The task is to find the pressure that brings the lattice parameter b of HfSnSe2S2 (Pm) to 3.727 Å, within 0.002 Å, using rev-vdW-DF2 in CP2K. Before guessing, remember that the setting can only be 0, 1, 2, 3 and 4 GPa, because those are the runs we are able to do.

Starting with 0 GPa, the result is 3.731 Å. Here is the reasoning. The value is too high, and pressure usually shortens the lattice parameters. Following that, we pick 2 GPa and get 3.715 Å. Somewhere between 0 GPa and 2 GPa the target must be crossed, so we take 1 GPa and get 3.727 Å. So we are within the tolerance of the target and can stop here.